### Search among crystals that contain gallium for a wanted shear modulus

Calculations with SevenNet-l3i5 in SevenNet 0.13.0 were run one candidate at a time to find which of 10 crystals that contain gallium had a shear modulus of 80.2 GPa, within 2.0 GPa. The table below gives the mean nearest-neighbour distance for each candidate, taken from calculations made earlier.

| candidate | structure | mean nearest-neighbour distance (Å) |
|---|---|---|
| Ga4In4As3P5 | Cm | 2.47 |
| AlGaInSb3 | P3m1 | 2.72 |
| Zn3AlGa2In3O12 | Cm | 1.99 |
| Ga3In3TeSe5 | Pm | 2.83 |
| AlGa2In2P5 | Cm | 2.42 |
| GaCoCuSb | Pmc2_1 | 2.47 |
| AlGa3In2P6 | P3m1 | 2.41 |
| AlGa2InSb2As2 | Cm | 2.57 |
| Al2Ga2GeO8 | Cm | 1.84 |
| Ga2In2SbAs3 | R3m | 2.58 |

We used a trend seen in earlier results for crystals that contain gallium: a larger mean nearest-neighbour distance mostly went with a lower shear modulus. The calculation for the first candidate, AlGa2In2P5, gave 37.4 GPa. The result was below the target, and we moved to a smaller mean nearest-neighbour distance with Al2Ga2GeO8 (1.84 Å), which gave 80.1 GPa. This was the crystal we had been looking for, and the search ended there.